Using LDA in CP2K 2026.2, we calculate the mean nearest-neighbour distance of 12 crystals that contain phosphorus one by one until one comes within 0.03 Å of 2.56 Å.

Here are the candidates with their known mean atomic mass:

```
candidate,mean atomic mass (u)
AlB3P4 (P-6m2),22.91
Cd2PI (R3m),95.67
In2SbP (R-3m),95.59
GaBP2 (R3m),35.62
AlGa2B3P3N3 (P-62m),27.82
Al2GaAs2P (I-4m2),50.75
ZrP (P6_3/mmc),61.10
CaCo2P2 (I4/mmm),43.98
Al4SbAs2P (P3m1),51.31
AlIn3PN3 (P3m1),55.55
Al2Ga5Sb4P3 (R3m),70.18
AlPN2 (P-6m2),21.49
```

To choose among the candidates, we lean on earlier results for crystals that contain phosphorus. In those, a higher mean atomic mass mostly came with a larger mean nearest-neighbour distance. Starting with AlIn3PN3, we get 2.10 Å. Since that falls short, we go for a higher mean atomic mass. Cd2PI, with a mean atomic mass of 95.67 u, gives 2.58 Å. The result falls inside the tolerance, so this crystal is the one we were after.